We look for the biaxial strain in the (001) plane at which the minimum direct gap of GaP (zinc blende) equals 1.83 eV, allowing a tolerance of 0.01 eV. The answer comes from calculations with PBEsol in Quantum ESPRESSO 7.5. The runs were limited to -1, -0.5, 0, +0.5 and +1 %, and any answer has to be chosen from among these settings.

The first run, at 0 %, gives 1.80 eV.

The value falls short of the target, but from one run the direction cannot be known. A second run at +1 % gives 1.64 eV.

The value moved away from the target, so the next calculation goes the other way, to -0.5 %. The result is 1.83 eV.

This meets the target within the tolerance, and the search stops after three runs.